The question for this entry: at which pressure does the band gap of RbLiTa2O6 (Fm-3m) reach 2.147 eV, within 0.004 eV? We answer it with AM05 calculations in SIESTA. Calculations can be done at 0, 2.5, 5, 7.5 and 10 GPa, and at no other setting.

At 0 GPa the result is 2.057 eV.

The first run sat at one end of the available range and came out too low, so only settings on one side remain. The next run uses 2.5 GPa and gives 2.082 eV.

From the last two runs, a straight line predicts the target at roughly 9.0 GPa. The nearest setting on offer is 10 GPa. It yields 2.145 eV.

This is close enough to the target of 2.147 eV, and the search stops after three runs.